## Selecting from crystals that contain titanium by Young's modulus

Among 13 crystals that contain titanium, I searched for one whose Young's modulus is 374.7 GPa to within 10.0 GPa. Each candidate was calculated separately with PET-OMAD-S in UPET 0.3.1.

The mean nearest-neighbour distance of each candidate is known from earlier calculations and is listed below.

```
candidate         mean nearest-neighbour distance (Å)
ZrTiPd2Si4 (Pm)                                 2.452
HfTi2C3 (I4/mmm)                                2.131
ZrTiC2 (P4/mmm)                                 2.244
Ti7NbN8 (C2/m)                                  2.101
Hf3Ti4N7 (C2/m)                                 2.138
ZrTi7Si8 (Pmmm)                                 2.632
ZrTi3C4 (Pm-3m)                                 2.205
Hf3TiC4 (Pm-3m)                                 2.273
TiMo2N3 (P2/m)                                  2.096
Ti2CuAu (P4mm)                                  2.658
ZrTiSi2 (P-6m2)                                 2.533
TiAlIrRu (F-43m)                                2.614
TiTa2VSi4 (Pmm2)                                2.588
```

Earlier results for crystals that contain titanium link the two properties: a larger mean nearest-neighbour distance mostly means a lower Young's modulus. I pick the candidate accordingly.

Starting candidate: ZrTiPd2Si4, result 102.5 GPa.

The result is below the target. Next came Ti7NbN8, with a smaller mean nearest-neighbour distance of 2.101 Å, which gave 395.4 GPa.

The two latest results, joined by a straight line, point to a mean nearest-neighbour distance of roughly 2.126 Å. I chose HfTi2C3, whose mean nearest-neighbour distance of 2.131 Å is closest, and got 399.9 GPa.

For HfTi2C3 the value moved the wrong way, so the mean nearest-neighbour distance is only a rough guide. The search continued. Since the value exceeds the target, I took ZrTi3C4, whose mean nearest-neighbour distance is larger at 2.205 Å. The result was 354.5 GPa.

By a linear estimate from the last two results, the target corresponds to a mean nearest-neighbour distance near 2.172 Å. The closest candidate left is Hf3Ti4N7, at 2.138 Å. It gave 379.7 GPa.

With this result inside the tolerance, I have found the crystal, after five runs.